The aim is to identify, among 16 crystals that contain selenium, one with a volume per atom of 33.805 Å³ within 0.500 Å³. The candidates are calculated one after the other with r2SCAN in the unnamed plane-wave code. Values of the mean atomic mass, known beforehand for every candidate, are collected in the following table.

| candidate | mean atomic mass (u) |
|---|---|
| ZnCd3Te2Se2 (Fmm2) | 102.0 |
| Hg6TeSe5 (P3m1) | 143.8 |
| Cd2Hg2Te3Se (P3m1) | 136.0 |
| In3AgAs2Se2 (P-4m2) | 95.0 |
| CaSn3SeS3 (P4/mmm) | 71.4 |
| Ta4GaTe4Se4 (F-43m) | 124.6 |
| Cd4HgTe4Se (Imm2) | 124.0 |
| CdAg2SnSe4 (I-42m) | 95.3 |
| Cd2Ge2Te3Se (Pmmm) | 104.0 |
| CdNiTeSe (R3m) | 94.4 |
| Sr2H3Se6N (P-62m) | 55.5 |
| Cd3Se2S (C2/m) | 87.9 |
| Ca3PbSe4 (Pmmm) | 80.4 |
| Pb2SeS (P4mm) | 131.4 |
| ZnCd2Se3 (I2_12_12_1) | 87.9 |
| Ag2SnTe2Se (Cmc2_1) | 111.4 |

For crystals that contain selenium, a higher mean atomic mass has mostly been found to go with a larger volume per atom in earlier results, and the choice of the next candidate is guided accordingly.

The calculation is first performed for ZnCd3Te2Se2, yielding a volume per atom of 30.220 Å³.

A crystal with a higher mean atomic mass is needed because the last value is too low. The choice falls on Ta4GaTe4Se4 (mean atomic mass 124.6 u), which gives 25.323 Å³.

Against the expectation from the rule of thumb, the value for Ta4GaTe4Se4 lies further from the target. It follows that the mean atomic mass is not all that matters, and further candidates are examined. Since the value falls short of the target, a candidate with a higher mean atomic mass is chosen, namely Cd2Hg2Te3Se (136.0 u). The calculation yields 33.911 Å³.

The target of 33.805 Å³ is met within the tolerance, and the search among the crystals ends here.